### Selecting from films with (10-10) faces by surface energy

Which of 11 films with (10-10) faces has a surface energy of 1.216 J/m², within 0.060 J/m²? The surface energy is calculated with SevenNet-0 in SevenNet, one candidate at a time. Known values of mean nearest-neighbour distance from earlier calculations:

```
candidate,crystal structure,film,mean nearest-neighbour distance (Å)
TaMoN2(10-10),P-3m1,7.4 Å,2.1263
Al3Cu2(10-10),P-3m1,10.8 Å,2.4470
CaMg2(10-10),P6_3/mmc,16.1 Å,3.2414
GaAs(10-10),wurtzite,7.0 Å,2.4359
YGaPb(10-10),P-62m,19.9 Å,2.9524
VP(10-10),NiAs type,5.3 Å,2.3836
ThAlRh(10-10),P-62m,6.1 Å,2.6828
HfN(10-10),NiAs type,5.4 Å,2.2055
TiPdGe(10-10),P-62m,3.8 Å,2.5651
NiRu(10-10),R-3m,5.2 Å,2.4816
InSb(10-10),wurtzite,15.9 Å,2.8467
```

For films with (10-10) faces, earlier results link a larger mean nearest-neighbour distance to lower values of surface energy in most cases, which guides the choice of candidate.

First comes CaMg2(10-10), which gives 0.396 J/m².

Too low. Moving to a smaller mean nearest-neighbour distance, the next candidate is InSb(10-10) (2.8467 Å), which yields 0.293 J/m².

The step to InSb(10-10) went away from the target despite the rule of thumb. Since the mean nearest-neighbour distance is not all that counts, the search goes on. To raise the result, the next candidate has a smaller mean nearest-neighbour distance: VP(10-10) at 2.3836 Å, yielding 1.264 J/m².

This is the crystal that was looked for, and the search ends.